Here we want to know what biaxial strain in the (0001) plane brings the density of Re (hcp) to 21.41 g/cm³, within a tolerance of 0.02 g/cm³. Each step is a calculation with PET-OMAD-S using UPET 0.3.1. Before you choose, check which settings are available. The calculations exist only for -0.75, 0, +0.75 and +1.5 %.

The first calculation, at 0 %, gives 21.24 g/cm³. So far the value is too low. Since stretching a crystal usually lowers its density, the next setting should lie on the side this points to, so we try -0.75 %. It gives 21.40 g/cm³. Here the result matches the target of 21.41 g/cm³ within the tolerance, and the search ends.